The task is to find the biaxial strain in the (001) plane that brings the maximum atomic spin moment of Ba2NbFeO6 (P4/mmm) to 3.24 μB. A deviation of up to 0.02 μB is accepted. We use PBEsol in VASP. The available settings are -2, -1, 0, +1 and +2 %. No others can be used.

The search begins at 0 %, with a result of 3.33 μB. The result exceeds the target. We need a second point to find the direction. At −2 % we get 3.18 μB.

The last two runs define a straight line. It meets the target near −1.2 %. The nearest setting we can use is −1 %, which gives 3.28 μB. Two neighbouring settings, −2 % and −1 %, bracket the target of 3.24 μB. Their results both fall outside the tolerance. No other settings lie between them. The best is −1 %, with 3.28 μB. Interpolating in a straight line gives about −1.4 %.